Target mean nearest-neighbour distance for Sc3Al3Ga5BN12 (P31m): search over share of Ga replaced by In

This search targets a mean nearest-neighbour distance of 1.916 Å, within 0.003 Å, for Sc3Al3Ga5BN12 (P31m), varying the share of Ga replaced by In. All runs use r2SCAN in VASP 6.6.1. Runs can be performed at 0, 40, 60, 80 and 100 %, and at no other setting.

Run 1 is made at 60 % and gives 1.908 Å. Too low so far. The direction cannot be inferred from a single run, so the next run is at 40 %, with a result of 1.897 Å.

Linear estimation from the last two runs places the target near 75 %. The closest available setting, 80 %, gives 1.918 Å. The result agrees with the target of 1.916 Å within the tolerance, so no further runs were made.